Using VASP with LDA, I determine at which pressure the volume per atom of Ta3Al3N8 (P-6) is 13.70 Å³, to within 0.06 Å³. The set of settings I can compute is fixed to 0, 5, 10 and 15 GPa, and no other setting can be checked.

At 5 GPa, the first calculation yields 13.27 Å³.

So far the value is too low. It is known that pressure lowers the volume per atom. I therefore choose 0 GPa as the next setting and obtain 13.68 Å³. The run at 0 GPa, with 13.68 Å³, meets the target of 13.70 Å³. The search is finished after two runs.